Which of 10 indium-doped crystals reaches a change in volume per atom of 2.063 %, within 0.200 %, is settled by calculation. With LDA in CP2K 2026.2, the candidates are treated one at a time. For each candidate, the distance to the site's neighbours is already known from previous calculations, and the table below gathers them.

| candidate | crystal structure | defect | mean distance to neighbours (Å) |
|---|---|---|---|
| AlBiO3 | R3c | In-doped, cell of 40 atoms | 2.1018 |
| Sc2AlGaN4 | I-4 | In-doped, cell of 32 atoms | 2.1302 |
| Bi4Se3 | R-3m | In-doped, cell of 28 atoms | 2.8450 |
| Ge2SbAsTe5 | P3m1 | In-doped, cell of 36 atoms | 3.0084 |
| Pb2SeS | R-3m | In-doped, cell of 28 atoms | 2.8419 |
| Si13Ge | Cm | In-doped, cell of 28 atoms | 2.5318 |
| SiGeO4 | I-4 | In-doped, +2.25% biaxial strain in the (001) plane, cell of 24 atoms | 2.0060 |
| Zn2Si2As3P | C2 | In-doped, cell of 48 atoms | 2.5385 |
| MgSnAsP | I2_12_12_1 | In-doped, cell of 32 atoms | 2.5698 |
| Si4SnC5 | P3m1 | In-doped, cell of 40 atoms | 2.1114 |

For indium-doped crystals, previous results indicate that the distance to the site's neighbours and the change in volume per atom tend to move in opposite directions, those with a larger distance to the site's neighbours mostly having a smaller change in volume per atom. We use this to pick candidates.

We begin with In-doped Sc2AlGaN4 and obtain 2.458 %. Too high. Following the rule of thumb, we choose In-doped Zn2Si2As3P, whose distance to the site's neighbours of 2.5385 Å is larger, and find 1.317 %. To bring the value up, we move to a smaller distance to the site's neighbours and take In-doped Si13Ge, at 2.5318 Å. The calculation gives 1.948 %. With this, the crystal that matches the target of 2.063 % has been found.